The aim is to find, among 10 films with (11-20) faces, one whose ionisation energy equals 6.00 eV within 0.10 eV. Candidates are calculated one at a time with HSE06@PBE, using GPAW 26.7.0. The crystal structures had been relaxed with r2SCAN before these calculations.

Values of band gap for all candidates, known from earlier calculations, are collected in the table below.

```
candidate       crystal structure    film  band gap (eV)
Rb2PdC2(11-20)              P-3m1   5.3 Å          1.565
Ca2BrN(11-20)                R-3m   3.7 Å          1.967
AlBN2(11-20)                  R3m   8.5 Å          3.842
GaInO3(11-20)                 R3c   5.3 Å          2.760
CdZnS2(11-20)                 R3m   9.9 Å          2.874
BaS(11-20)              NiAs type  10.9 Å          2.790
Zn3SeS2(11-20)               P3m1   5.8 Å          3.377
MgGeN2(11-20)                 R3m   4.8 Å          1.806
Pb2SeS(11-20)                R-3m   8.6 Å          1.798
GaAlAs2(11-20)               P3m1  16.0 Å          1.774
```

For films with (11-20) faces, earlier results indicate that the ionisation energy is mostly higher where the band gap is larger. This trend guides the search.

The calculation begins with Rb2PdC2(11-20) and yields 2.25 eV.

Being below the target, the result calls for a larger band gap. The next candidate, Zn3SeS2(11-20) at 3.377 eV, gives 6.67 eV.

From the last two results, a linear estimate suggests a band gap of about 3.102 eV. Among the remaining crystals, CdZnS2(11-20) (2.874 eV) is closest, and its value is 6.69 eV.

Against the rule of thumb, CdZnS2(11-20) leads away from the target, indicating that the band gap alone does not decide the result. We continue the search. Being above the target, the result calls for a smaller band gap. The next candidate, GaInO3(11-20) at 2.760 eV, gives 7.97 eV.

The value for GaInO3(11-20) lies further from the target than expected from the band gap. This shows that the band gap is not all that counts. The search proceeds. To lower the result, we select MgGeN2(11-20), with a smaller band gap of 1.806 eV. Its value is 6.01 eV.

The search ends with MgGeN2(11-20), whose result of 6.01 eV agrees with 6.00 eV within the tolerance.